# Finding a crystal with a given minimum direct gap among crystals that contain magnesium

Which crystal has a minimum direct gap of 3.5 eV, within 0.2 eV? There are 10 crystals that contain magnesium to choose from. We calculate the minimum direct gap for one at a time, with HSE06@PBE in GPAW 26.7.0. Structure relaxation was done earlier, with LDA. The mean atomic mass is known in advance for each crystal. Here are the values.

```
candidate          mean atomic mass (u)
Mg2Zn3O5 (Cm)                        32
MgZn2O3 (Cmc2_1)                     34
Mg3ZnSe4 (P4/mmm)                    57
Mg2ZnO3 (P-3m1)                      27
MgIn2GeO6 (P-6m2)                    42
MgZn2CdO4 (P3m1)                     41
MgF2 (rutile)                        21
MgCd3O4 (P3m1)                       53
MgSnSeS (R3m)                        64
MgSnTeS (R3m)                        76
```

To choose, we look at earlier results for crystals that contain magnesium. There, a smaller minimum direct gap mostly goes with a higher mean atomic mass. We start with MgZn2CdO4. The result is 2.0 eV. The value is below the target. The next candidate should have a lower mean atomic mass. We take Mg2Zn3O5, whose mean atomic mass is 32 u. The result is 3.5 eV. The search ends here, since this crystal is the one we looked for.